At which biaxial strain in the (001) plane does the mean nearest-neighbour distance of K2Se (antifluorite) come to 3.41 Å, within 0.01 Å? Calculations with PBE in VASP 6.6.1 are used to answer this. Only the settings 0, +1.2, +2.4 and +3.6 % were available for the runs.

Starting at 0 %, the calculation gives 3.36 Å. So far the result is too low, and because stretching a crystal usually moves its atoms apart, the search moves to +1.2 %. There the calculation gives 3.38 Å.

Moving in the right direction but falling short, the search continues at +2.4 %, which gives 3.39 Å. The last step went the right way but not far enough, so the next run is at +3.6 %, further on. It gives 3.41 Å. Here the target of 3.41 Å is met within the tolerance, after four runs in total.